The target is a mean nearest-neighbour distance of 2.3998 Å for Si5Sn (P2_1/m), within 0.0010 Å. The setting to vary is biaxial strain in the (001) plane. Each run uses r2SCAN in VASP 6.6.1. The settings at which a calculation may be performed are restricted to -2, -1, 0, +1 and +2 %.

A first calculation at 0 % gives 2.3840 Å. So far the result was too low. It is known that stretching a crystal usually moves its atoms apart. That pointed to +1 % as the next setting. The run gave 2.3916 Å. A linear estimate from the last two runs points to about +2.1 %. The run at +2 % is the nearest possible. Its value is 2.3994 Å. The target is 2.3998 Å, and this is within the tolerance. We stop here.